## Setting the lattice parameter a of GaN (wurtzite) by varying the pressure

At which pressure does the lattice parameter a of GaN (wurtzite) reach 3.1616 Å, within 0.0030 Å? Runs with PET-MAD-S 1.6 in UPET 0.3.1 answer this. The choice is limited to 0, 4, 8 and 12 GPa, since calculations are possible at these settings and at no others.

First, 0 GPa: the run gives 3.1824 Å. It is known that pressure usually shortens the lattice parameters. Because the current value is too high, the next run used 8 GPa and obtained 3.1413 Å.

By a straight line through the last two runs, the target lies at about 4.0 GPa. Taking the nearest setting, 4 GPa, the result is 3.1609 Å. That result is within the tolerance, and the search stops after three runs.

Each run mentioned above appears in the table below, listed in the order it was made.

| pressure (GPa) | a (Å) |
|---|---|
| 0 | 3.1824 |
| 8 | 3.1413 |
| 4 | 3.1609 |